## How the pressure is chosen to give MnFeNi6 (P4/mmm) a wanted mean nearest-neighbour distance

At which pressure does the mean nearest-neighbour distance of MnFeNi6 (P4/mmm) come to 2.4955 Å, within 0.0020 Å? This is found out here by a series of calculations with MEAM, carried out in LAMMPS. It should be kept in mind that runs are possible at 0, 2, 4 and 8 GPa and at no other settings.

To begin with, a calculation is made at 0 GPa. It gives 2.5091 Å. A value that is too high has been obtained. As pressure usually brings the atoms closer together, the next run is made at 2 GPa. This run yields 2.5003 Å. A straight line through the last two runs reaches the target at about 3.1 GPa. The nearest setting available is 4 GPa, where 2.4921 Å is obtained. For the target of 2.4955 Å, the two neighbouring settings 2 GPa and 4 GPa bracket the value, but each misses it by more than the tolerance. The closest result is therefore taken: 2.4921 Å, obtained with 4 GPa. A linear estimate places the target at about 3.2 GPa.